For CrMoC2 (P6_3/mmc), the biaxial strain in the (0001) plane was sought at which the density equals 7.66 g/cm³, within 0.01 g/cm³. The answer was obtained from PET-OMat-S calculations in UPET. No runs can be made at settings other than -0.5, 0, +0.5 and +1 %.

The search was started at 0 %, where 7.61 g/cm³ was obtained. The run so far gave a value that is too low, and stretching a crystal usually lowers its density. This points towards −0.5 %, which was run next and gave 7.66 g/cm³. This lies within the tolerance, and the search was stopped after two runs.